To find a crystal among 15 crystals that contain molybdenum whose effective electron mass is 0.37 mₑ, within 0.05 mₑ, we run PBE calculations in CP2K for one candidate at a time.

The following table gives the band gap of the candidates, as found in earlier calculations.

<table>
<tr><th>candidate</th><th>band gap (eV)</th></tr>
<tr><td>MoTeO6 (Cmmm)</td><td>0.5</td></tr>
<tr><td>WMoTeO9 (P3m1)</td><td>1.4</td></tr>
<tr><td>MoPbO4 (I4_1/a)</td><td>2.7</td></tr>
<tr><td>Sr2ZnMoO6 (Fm-3m)</td><td>2.2</td></tr>
<tr><td>Zn2WMoO8 (I-4)</td><td>2.7</td></tr>
<tr><td>Na2MoSnO6 (R-3)</td><td>2.0</td></tr>
<tr><td>CaHfMoO6 (F-43m)</td><td>1.3</td></tr>
<tr><td>CaHfMoO6 (P312)</td><td>2.5</td></tr>
<tr><td>CrAgMoBiO8 (I-4)</td><td>1.4</td></tr>
<tr><td>WMoO6 (Amm2)</td><td>1.4</td></tr>
<tr><td>CaZrMoO6 (P312)</td><td>2.6</td></tr>
<tr><td>HfAg2MoO6 (R-3)</td><td>0.9</td></tr>
<tr><td>Al2MoO6 (P4_2/mnm)</td><td>0.7</td></tr>
<tr><td>InAgMo2O8 (I-4)</td><td>0.8</td></tr>
<tr><td>Ga2MoO6 (P4_2/mnm)</td><td>0.5</td></tr>
</table>

The choice is guided by a trend seen in earlier results for crystals that contain molybdenum: a larger band gap mostly comes with a larger effective electron mass.

The search opens with WMoO6, whose effective electron mass is 0.46 mₑ.

Being above the target, this points to a smaller band gap, so we try CaHfMoO6 (F-43m) at 1.3 eV. It yields 0.45 mₑ.

The result is too high. Following the rule of thumb, we pick HfAg2MoO6, which has a smaller band gap of 0.9 eV, and obtain 0.48 mₑ.

Contrary to the rule of thumb, HfAg2MoO6 takes us further from the target. The band gap alone does not decide the outcome. Since the result is too high, we move to Al2MoO6, whose band gap of 0.7 eV is smaller. Its result is 0.95 mₑ.

Here the rule of thumb fails: Al2MoO6 lies further from the target, which shows that the band gap is not the only factor. Being above the target, this points to a smaller band gap, so we try MoTeO6 at 0.5 eV. It yields 0.37 mₑ.

This crystal is the one we were looking for, found after five runs.